Question: at which biaxial strain in its plane does the film height of TaSnSe2S2 (single layer) reach 3.032 Å, within 0.008 Å? We answer it with calculations using LDA in GPAW. The available settings are -1.6, -0.8, 0, +0.8 and +1.6 %. There are no runs at any other setting.

We start at 0 %. That gives 3.062 Å. Too high, and one run alone gives no direction. At -0.8 % the result is 3.145 Å. The step went the wrong way, so we switch sides to +0.8 %. It gives 3.030 Å. Inside the tolerance. The search finishes after three runs. Interpolated between the runs, the setting for exactly 3.032 Å is about +0.750 %.